For GaAs (zinc blende), the minimum direct gap depends on the strain along [110] under uniaxial stress. Runs with PBEsol0 in VASP are used to find where it equals 1.494 eV, within 0.010 eV. The crystal structures had been relaxed beforehand with a different method, PBE. Only the settings 0, +1, +2 and +3 % can be computed.

We begin at +3 %. The result is 1.255 eV. With the first run at the edge of the range and its value too low, one side of the range is closed. The next run is at +2 %. Its value is 1.334 eV. The last two runs define a straight line. It meets the target at roughly 0.0 %, so the next run is at 0 %. The value is 1.498 eV. This meets the target of 1.494 eV within the tolerance. The search stops after three runs.

The following table gathers the runs just described. Their order is the order of execution.

| strain (%) | minimum direct gap (eV) |
|---|---|
| 3 | 1.255 |
| 2 | 1.334 |
| 0 | 1.498 |